What biaxial strain in the (11-20) plane puts the volume per atom of Si3N4 (P31c) at 10.74 Å³? Within 0.03 Å³ is good enough. We try settings one by one with PBEsol in Quantum ESPRESSO. The choices are -1.5, 0, +1.5 and +3 %. Those are the only settings we can run.

First run: 0 %. Result: 10.54 Å³.

Right now we are too low. Here is the physics: stretching a crystal usually gives it more volume. That points to +3 %. The result is 10.96 Å³.

Draw a straight line through the last two runs. It hits the target at about +1.4 %. The nearest setting we can use is +1.5 %. There we get 10.75 Å³.

Close enough to 10.74 Å³. We can stop.

Here is the full list of runs, in the order they were done.

| strain (%) | volume per atom (Å³) |
|---|---|
| 0 | 10.54 |
| 3 | 10.96 |
| 1.5 | 10.75 |